One of 10 crystals of two elements is wanted with a maximum instantaneous d-shell moment of 1.669 μB, within 0.050 μB. Candidates are calculated one at a time with PBEsol+DMFT, using w2dynamics. Before these calculations, the crystal structures had been relaxed with a different method, r2SCAN. The calculations assume a paramagnet at 600 K.

Each candidate's maximum lasting d-shell moment has been calculated before, and those values are collected below.

```
candidate  structure  max. lasting moment of a d shell (μB)
In2Rh         P4/mmm                                    0.1
VCu8          I4/mmm                                    2.8
Co3Si       P6_3/mmc                                    0.3
Nb15In         Pm-3m                                    0.1
VGe2          I4/mmm                                    0.2
NiGe2       fluorite                                    0.0
MoAs            Pnma                                    0.1
Fe7Ni2         P-31m                                    2.1
V3Mo2           R-3m                                    0.2
Co3C            R-3c                                    0.5
```

Earlier results for crystals of two elements offer a useful guide: among them, a larger maximum lasting d-shell moment mostly goes with a larger maximum instantaneous d-shell moment. That pattern shapes the choice of which candidate to try.

The calculation begins with In2Rh and returns 1.140 μB. The value lies below the target. A larger maximum lasting d-shell moment is needed, and Co3C, with 0.5 μB, gives 1.521 μB. Since the value is below the target, the search moves to a crystal with a larger maximum lasting d-shell moment, namely Fe7Ni2 (2.1 μB), which gives 2.508 μB. The search closes here with nothing found. The results so far, read together with the rule that guided each choice, place the wanted maximum lasting d-shell moment between 0.5 μB and 2.1 μB. No candidate left to try lies in that range, and the closest any result came was Co3C's 1.521 μB.